It is to be determined at which pressure a change in volume per atom of -5.069 % ± 0.200 % is obtained for MgZn2O3 (P-3m1). PBE calculations are run in CP2K 2026.2 for this. Runs can be performed at the following settings only: 3, 6, 9 and 12 GPa.

The search is started at 12 GPa, where -6.425 % results. Too low a value was returned by the first run, made at an extreme setting. This left settings on a single side, of which 9 GPa was taken next. It gave -5.013 %. With this, the target of -5.069 % is met within the tolerance, and the search is ended.